Question: which of 10 crystals of space group R-3m has a mean nearest-neighbour distance of 2.25 Å, within 0.03 Å? The mean nearest-neighbour distance is calculated for one candidate at a time with PBEsol in Quantum ESPRESSO 7.5. Known values of mean atomic mass for all candidates are given in the following table.

```
candidate   mean atomic mass (u)
Ti5Al2C3                    32.9
MnNiTe2                     92.2
NbW                        138.4
MoB2                        39.2
NaPb                       115.1
Sc2SeS                      50.2
Li4Fe3CoO8                  23.9
MgHgO2                      64.2
KYS2                        48.0
Al2Co2Ag                    55.9
```

Among crystals of space group R-3m, a higher mean atomic mass has mostly gone with a larger mean nearest-neighbour distance in earlier results, and the search uses this as a guide.

Starting with Sc2SeS gives a mean nearest-neighbour distance of 2.59 Å.

Too high. Moving to a lower mean atomic mass, the next candidate is Li4Fe3CoO8 (23.9 u), which gives 2.00 Å.

The next choice follows a straight line through the last two results, which reaches the target at a mean atomic mass near 35.0 u. Nearest remaining is Ti5Al2C3 (32.9 u), with 2.24 Å.

Result within tolerance: Ti5Al2C3, with 2.24 Å. Runs made: three runs.